# Crystals of space group P6_3mc: identification of a crystal with a specified bulk modulus

Among 12 crystals of space group P6_3mc, a crystal with a bulk modulus of 56.8 GPa, within 6.0 GPa, was sought. The bulk modulus was calculated for one candidate at a time with MACE-MPA-0 in MACE 0.3.16.

Earlier calculations give the following values of the mean nearest-neighbour distance for the candidates.

```
candidate   mean nearest-neighbour distance (Å)
LiZnGe                                    2.607
MgHgTe2                                   2.838
NbAlWC                                    2.295
ZnS                                       2.359
ZrAlWC                                    2.323
SnC                                       2.187
SrCaMg4                                   3.330
Zn2CuO3                                   1.982
Ti2Cr2AlN3                                2.100
VGaC2                                     1.919
Zn2CdO3                                   2.028
TiAlWC                                    2.261
```

For crystals of space group P6_3mc, earlier results indicate that the bulk modulus tends to be lower when the mean nearest-neighbour distance is larger. This was used to select the next candidate.

The search starts with Zn2CdO3, which gives 110.7 GPa.

Since the value exceeds the target, ZnS was taken next because of its larger mean nearest-neighbour distance of 2.359 Å. The result is 70.0 GPa.

Connecting the last two results by a straight line gives a mean nearest-neighbour distance of about 2.466 Å for the target. The next candidate, LiZnGe (2.607 Å), gives 47.2 GPa.

The search ended without a match. From the results obtained and the selection rule, the target crystal is expected to have a mean nearest-neighbour distance between 2.359 Å and 2.607 Å, but none of the untried candidates falls in this interval. The closest value was obtained for LiZnGe, at 47.2 GPa.